Which of 15 crystals that contain platinum has a maximum atomic spin moment of 0.9 μB, within 0.1 μB? The maximum atomic spin moment is calculated for one candidate at a time with PBEsol in Quantum ESPRESSO. The crystal structures had been relaxed with PBE before these calculations.

Each candidate's density of states near the Fermi level is already available from earlier calculations, as shown here.

```
candidate           DOS within 0.2 eV of the Fermi level (states/eV per atom)
FePt3 (Cu3Au type)                                                       1.06
CoCuPt (I4mm)                                                            0.92
CoPt (CsCl type)                                                         1.73
CoNiPt (I4mm)                                                            1.15
CoNi2Pt (R3m)                                                            1.31
FeNiPtRe (Pmmm)                                                          1.28
CoPdPt (I4mm)                                                            0.96
MnFe3Pd2Pt2 (P4mm)                                                       0.69
NiCu2Pt (Pmm2)                                                           1.02
FeNiPdPt (Pmmm)                                                          0.82
Ni3Pt (P-6m2)                                                            2.05
FeNiPt2 (P4/mmm)                                                         0.79
Fe2PdPt (P4/mmm)                                                         0.67
Ni2PdPt (R3m)                                                            1.59
MnPt3 (Cu3Au type)                                                       0.82
```

In earlier results on crystals that contain platinum, the maximum atomic spin moment was mostly smaller for those with a higher density of states near the Fermi level. This trend guides the choice. The search starts with Fe2PdPt, which yields 3.0 μB. The result lies above the target. A crystal with a higher density of states near the Fermi level comes next, Ni2PdPt (1.59 states/eV per atom), and gives 0.9 μB. This crystal is the one that was looked for, so the search ends after two runs.